Finding a crystal with a given ionisation energy among films that contain germanium

We search 14 films that contain germanium for one with an ionisation energy of 7.9 eV, within 0.1 eV. One candidate at a time is calculated with SCAN in VASP 6.6.1. The structures used here are not relaxed with the same method. They were relaxed earlier with PBEsol.

The table below lists the band gap for each candidate. These values come from earlier calculations.

<table>
<tr><th>candidate</th><th>crystal structure</th><th>film</th><th>band gap (eV)</th></tr>
<tr><td>Si2GeN4(100)</td><td>P2_1/m</td><td>13.5 Å</td><td>1.42</td></tr>
<tr><td>CdGeSnO4(010)</td><td>–</td><td>10 Å, Ge at the surface</td><td>1.85</td></tr>
<tr><td>Sc2GeTe4(100)</td><td>I-4m2</td><td>8.7 Å</td><td>0.56</td></tr>
<tr><td>GeO2(001)</td><td>Pbcn</td><td>9.6 Å</td><td>2.88</td></tr>
<tr><td>MgGeN2(11-20)</td><td>P3m1</td><td>9.6 Å</td><td>1.04</td></tr>
<tr><td>Cu2GeSe3(010)</td><td>Cc</td><td>11.8 Å</td><td>0.26</td></tr>
<tr><td>Mg2Ge(111)</td><td>antifluorite</td><td>11.0 Å</td><td>0.76</td></tr>
<tr><td>Si5Ge(11-20)</td><td>P3m1</td><td>7.7 Å, H-capped</td><td>1.47</td></tr>
<tr><td>GeSn2Te2Se(11-20)</td><td>P3m1</td><td>4.3 Å</td><td>0.87</td></tr>
<tr><td>RbGeCl3(100)</td><td>P2_1/m</td><td>5.5 Å</td><td>4.29</td></tr>
<tr><td>Ge3N4(0001)</td><td>P6_3/m</td><td>6.2 Å</td><td>1.48</td></tr>
<tr><td>SiGeSn2O8(010)</td><td>Cmm2</td><td>9.6 Å</td><td>1.10</td></tr>
<tr><td>GeTe(11-20)</td><td>R3m</td><td>6.2 Å</td><td>0.46</td></tr>
<tr><td>ZrGeO4(100)</td><td>Cmmm</td><td>13.1 Å</td><td>1.60</td></tr>
</table>

Among films that contain germanium, a larger band gap mostly goes with a higher ionisation energy, as earlier results show. We use this to choose among the candidates. Candidate 1 is Sc2GeTe4(100), with a calculated ionisation energy of 4.7 eV. The value is short of the target, so a crystal with a larger band gap comes next. For GeO2(001), with 2.88 eV, the result is 8.0 eV. No further crystals need to be checked, because this result is within the tolerance. This crystal is the one that was looked for.